**Biaxial strain in the (0001) plane needed for a chosen density in ZrTiMo4N6 (P-3m1)**

This entry tracks a search for the biaxial strain in the (0001) plane that brings the density of ZrTiMo4N6 (P-3m1) to 8.265 g/cm³, within 0.010 g/cm³, using PET-OMAD-S calculations in UPET. Calculations are available only at the following settings: 0, +0.75, +1.5 and +2.25 %.

A first calculation at 0 % yields 8.350 g/cm³. The value so far is too high. Since stretching a crystal usually lowers its density, the next setting to try is +1.5 %, which gives 8.182 g/cm³. From the last two runs, a linear estimate places the target at about +0.76 %. At +0.75 %, the closest available setting, the result is 8.264 g/cm³. This is within the tolerance of the target, so the search stops here after three runs.